# Matching a desired band gap within crystals of three elements

A crystal with a band gap of 2.6 eV, within 0.1 eV, is sought among 10 crystals of three elements. One candidate at a time is calculated with GLLB-SC in GPAW 26.7.0. Structure relaxation had been done separately with PBEsol. For all candidates, the mean atomic mass is known in advance, as listed below.

| candidate | structure | mean atomic mass (u) |
|---|---|---|
| Ca2PCl | R-3m | 36.6 |
| MgCd2Te3 | P3m1 | 105.3 |
| BiPO4 | Cmcm | 50.7 |
| ScAlN2 | P4/mmm | 25.0 |
| Sc2TeSe2 | I-4m2 | 75.1 |
| SiGe3O8 | Immm | 31.2 |
| K2AuSb | Cmcm | 99.2 |
| MgHgSe2 | P-4m2 | 95.7 |
| Hf3Sn3N8 | R3 | 71.7 |
| Zn5Te4Se | I-4 | 91.6 |

Earlier results for crystals of three elements show that those with a higher mean atomic mass mostly have a smaller band gap. This guides the choice among the candidates.

1. Candidate 1 is MgCd2Te3. Its band gap is 2.0 eV.
2. Since the value is too low, MgHgSe2 is taken next for its lower mean atomic mass of 95.7 u. The result is 1.6 eV.
3. Against expectation, the result for MgHgSe2 is further from the target. The mean atomic mass gives only a rough guide. Since the value is too low, Sc2TeSe2 is taken next for its lower mean atomic mass of 75.1 u. The result is 1.0 eV.
4. The value for Sc2TeSe2 went the wrong way. This shows that the mean atomic mass is not the only factor. Since the value is too low, BiPO4 is taken next for its lower mean atomic mass of 50.7 u. The result is 6.5 eV.
5. Drawing a straight line through the last two results gives a mean atomic mass near 68.0 u. Hf3Sn3N8, with a mean atomic mass of 71.7 u, is the nearest candidate left and yields 2.6 eV.

The crystal therefore meets the target. No further candidates were examined.